# How I found the strain along [100] under uniaxial stress for a chosen transverse strain in AlCuCl4 (P2/m)

Here the goal is a transverse strain of -0.135 % for AlCuCl4 (P2/m), to within 0.020 %, by adjusting the strain along [100] under uniaxial stress. I did the calculations with PET-OMat-S+D3(BJ) in UPET 0.3.1. Runs are only possible at -2.4, -1.2, +1.2 and +2.4 %, so I'll stick to those.

I started at -2.4 % and got 0.200 %.

The current value is too high. I went to +1.2 % because a crystal that is stretched in one direction usually shrinks across it, and that run returned -0.088 %.

The last step helped but wasn't enough, so I went further to +2.4 %, which comes out at -0.136 %.

This is close enough to -0.135 %, so no further runs were needed.

Between the runs, an interpolation puts exactly -0.135 % at about +2.38 %.